For Ga2AsP (R3m), we search for the strain along [0001] under uniaxial stress that brings the band gap to 0.49 eV, accepting any result within 0.01 eV. All runs use PBEsol+SOC in GPAW 26.7.0. The structures were not relaxed with the method used for these calculations. They come from an earlier relaxation with PBE. Runs are available at 0, +0.8, +1.6 and +2.4 % and at no other settings.

We begin at 0 % and obtain 0.62 eV.

With the first run at a limit of the range and its value too high, the remaining choices all lie on one side. The run at +0.8 % yields 0.56 eV.

From the last two results, a linear estimate places the target at roughly +1.73 %. The run at +1.6 %, the nearest available setting, yields 0.49 eV.

The run at +1.6 % gives 0.49 eV, which meets the target of 0.49 eV. The search took three runs.

The table below lists every run described above, in the order in which it was made.

```
strain (%)	band gap (eV)
0	0.62
0.8	0.56
1.6	0.49
```